The aim is to find, among 13 films with (10-10) faces, one with an ionisation energy of 5.521 eV, within a tolerance of 0.060 eV. The calculations use HSE06@PBE in GPAW 26.7.0 and are done one candidate at a time. All crystal structures were first relaxed with PBE, and the calculations were then done on those structures. Earlier calculations give the band gap for every candidate, as shown in the following table.

```
candidate          crystal structure                    film  band gap (eV)
HgTe(10-10)                   P3_221                  17.8 Å           1.34
InP(10-10)                  wurtzite                  14.6 Å           1.43
SiGe(10-10)                     R-3m         4.6 Å, H-capped           2.78
In2AsP(10-10)                      –   8 Å, P at the surface           1.48
HgSe(10-10)                   P3_221                  12.4 Å           2.11
Li4ICl3(10-10)                     –  14 Å, I at the surface           4.34
GaAs(10-10)                 wurtzite                  10.6 Å           1.42
BN(10-10)                   wurtzite                  11.1 Å           5.30
Mg6Te2SeS3(10-10)               P31m                   6.4 Å           3.44
SiSnC2(10-10)                 P6_3mc                   5.8 Å           1.07
ZnS(10-10)                    P6_3mc                  10.0 Å           3.04
CsTlI2(10-10)                  P-3m1                  18.0 Å           3.55
CdS(10-10)                  wurtzite                  10.9 Å           2.29
```

The choice is guided by what earlier results show for films with (10-10) faces: where the band gap is larger, the ionisation energy is mostly higher as well. First we calculate Li4ICl3(10-10), which gives 6.309 eV. The value is too high, which points to a smaller band gap. The next choice, SiGe(10-10) at 2.78 eV, yields 5.524 eV. That matches the target of 5.521 eV, so this crystal is the one sought.